We calculate the mean nearest-neighbour distance of GeSnO2 (P4/nmm) with rev-vdW-DF2 in CP2K at several values of the biaxial strain in the (001) plane, and stop when it reaches 2.197 Å within 0.001 Å. At present the workflow accepts just the settings -0.8, 0, +0.8 and +1.6 %.

Our first run uses 0 % and returns 2.188 Å.
The result so far is too low. Since stretching a crystal usually moves its atoms apart, the search moves to +0.8 %, which gives 2.196 Å.
The result matches 2.197 Å within the tolerance, and the search stops after two runs.